## Which of the crystals that contain indium has the wanted band gap

We look among 10 crystals that contain indium for one with a band gap of 1.753 eV, within 0.070 eV. Each candidate is calculated separately with rev-vdW-DF2 in Quantum ESPRESSO 7.5. Keep in mind that the geometries come from a PBE relaxation carried out beforehand.

The mean atomic mass is already known for every candidate and is listed below.

| candidate | structure | mean atomic mass (u) |
|---|---|---|
| InAg | C2/m | 111.34 |
| AlIn2SbN2 | I-4m2 | 67.73 |
| InAgSe2 | I-42d | 95.16 |
| Al3InN4 | P-43m | 31.47 |
| AlIn2SbP2 | I-4m2 | 73.39 |
| Al3InAs4 | P-43m | 61.93 |
| InAgS2 | I-42d | 71.70 |
| In2PN | P3m1 | 68.66 |
| Al3InP4 | P-43m | 39.96 |
| Al3InSb4 | P-43m | 85.35 |

Earlier results for crystals that contain indium show that those with a higher mean atomic mass mostly have a smaller band gap. We use this to decide which candidate to try next.

Our first candidate, AlIn2SbN2, gives 0.000 eV.

As the value falls short of the target, the next candidate is chosen with a lower mean atomic mass. This is Al3InN4 (31.47 u), which yields 2.400 eV.

From the last two results, a linear estimate gives a mean atomic mass of about 41.25 u. Among the crystals not yet calculated, Al3InP4 is closest with 39.96 u. Its result is 1.763 eV.

This crystal matches the target of 1.753 eV, and the search ends after three runs.